## A wanted mean nearest-neighbour distance for VMoCl6 (P-31m) by adjusting the biaxial strain in the (10-10) plane

The aim is the biaxial strain in the (10-10) plane at which VMoCl6 (P-31m) has a mean nearest-neighbour distance of 2.4004 Å, to within 0.0010 Å. Calculations use rVV10 in the unnamed plane-wave code. Only the settings -2, -1, 0, +1 and +2 % are available for calculation, and no values in between can be run.

At 0 %, the first calculation gives 2.4094 Å. It is known that stretching a crystal usually moves its atoms apart. Because the current value is too high, the next run used -1 % and obtained 2.4046 Å. The last two runs, joined by a straight line, point to about -1.9 %. At -2 %, the nearest available setting, the result is 2.3997 Å. This is within the tolerance. The search is complete after three runs.